We have 13 films with (100) faces that contain palladium. We want one whose surface energy is 1.1 J/m², give or take 0.1 J/m². Candidates are calculated one by one with EAM in LAMMPS.

Below is the mean nearest-neighbour distance for each candidate. These values come from earlier calculations.

| candidate | crystal structure | film | mean nearest-neighbour distance (Å) |
|---|---|---|---|
| FeCo2Pd2(100) | C2/m | 10.9 Å | 2.5326 |
| TaPd8(100) | I4/mmm | 4.1 Å | 2.6760 |
| Ni5Pd(100) | C2/m | 18.6 Å | 2.5038 |
| Au3Pd2(100) | C2/m | 8.1 Å | 2.7266 |
| Ni4Pd(100) | C2/m | 10.8 Å | 2.4734 |
| Ni3Pd2(100) | C2/m | 7.3 Å | 2.5254 |
| FeCoPd(100) | I4mm | 7.0 Å | 2.4717 |
| TiAgPd2(100) | Pmmn | 9.2 Å | 2.7750 |
| PdPt(100) | P4/nmm | 8.2 Å | 2.6698 |
| Ag3Pd(100) | I4/mmm | 8.2 Å | 2.7861 |
| CoNiPd(100) | I4mm | 5.3 Å | 2.4541 |
| Fe3Co2Pd(100) | Cmmm | 6.0 Å | 2.4542 |
| Ag2Pd(100) | C2/m | 4.2 Å | 2.7183 |

For films with (100) faces that contain palladium, earlier results link mean nearest-neighbour distance and surface energy. Where the mean nearest-neighbour distance is larger, the surface energy is mostly lower. That steers the search.

Our first choice is Ag2Pd(100). The calculation gives 1.4 J/m². This is above the target. Next comes TiAgPd2(100), whose mean nearest-neighbour distance is larger: 2.7750 Å. It gives 1.3 J/m². A larger mean nearest-neighbour distance should bring the value down. So we try Ag3Pd(100), at 2.7861 Å. The result is 1.1 J/m². This crystal meets the target of 1.1 J/m². The search is complete.